At which strain along [0001] under uniaxial stress does SrCaTeS (R3m) have a mean nearest-neighbour distance of 3.0483 Å, within 0.0008 Å? To find out, we run PBE calculations in SIESTA at several settings. Here the available settings are -2, -1, 0, +1 and +2 %, and results exist for no others.

Starting at 0 %, the result is 3.0429 Å. As the value we have is too low, we use the fact that stretching a crystal usually moves its atoms apart to decide where to go next. This points to +2 %, for which the calculation gives 3.0505 Å. On a straight line through the last two points, the target lies at about +1.4 %. The closest setting we can use is +1 %, and there the result is 3.0466 Å. Although 3.0483 Å falls between the results for the neighbouring settings +1 % and +2 %, neither of them comes within the tolerance, so the search ends without a match. Of the two, +1 % comes closest with 3.0466 Å, and interpolating linearly between them puts the target near +1.4 %.

The following table gathers the runs from the steps above, kept in the sequence in which they were made.

```
strain (%)  mean nearest-neighbour distance (Å)
0                                        3.0429
2                                        3.0505
1                                        3.0466
```